Tuning the maximum atomic spin moment of FeNiB2 (I-4m2) through the biaxial strain in the (100) plane

To find the biaxial strain in the (100) plane at which FeNiB2 (I-4m2) attains a maximum atomic spin moment of 1.474 μB, within 0.020 μB, we performed a series of PBE calculations with VASP 6.6.1. Since runs are possible only at 0, +1.2, +2.4 and +3.6 %, the answer is restricted to these values.

Starting at 0 %, we obtain 1.155 μB. The opening run used an extreme setting and fell short of the target. This left settings on only one side to test, so +2.4 % was tried next and yielded 1.379 μB. From a linear estimate through the previous two runs, the target should lie at about +3.4 %. The closest setting that can be used is +3.6 %, and it gives 1.466 μB. This is close enough to the target of 1.474 μB to fall within the tolerance, which ended the search.